For GeO2 (rutile), the pressure is varied until the density reaches 6.14 g/cm³ within 0.01 g/cm³. All runs use PET-OMat-S in UPET. The set of permitted settings is limited to 0, 2.5, 5, 7.5 and 10 GPa.

At 5 GPa, the first run yields 6.08 g/cm³. 10 GPa is chosen next because the value is too low and pressure raises the density. The calculation returns 6.21 g/cm³. A straight line through the last two runs reaches the target at about 7.3 GPa. The nearest available setting is 7.5 GPa, which gives 6.14 g/cm³. That lies within the tolerance, which ends the search.